Our target is a transverse strain of 0.63 % for NaMnFeO4 (Imma), within 0.06 %. We vary the strain along [001] under uniaxial stress and calculate each setting with PET-OMat-S in UPET. At present the workflow accepts just the settings -1.5, -0.75, +0.75 and +1.5 %.

At +0.75 %, the first calculation yields -0.28 %. The last run leaves the value too low. It is known that a crystal that is stretched in one direction usually shrinks across it. Accordingly, the next run takes -1.5 %, giving 0.62 %. The result matches 0.63 % within the tolerance, and the search stops after two runs.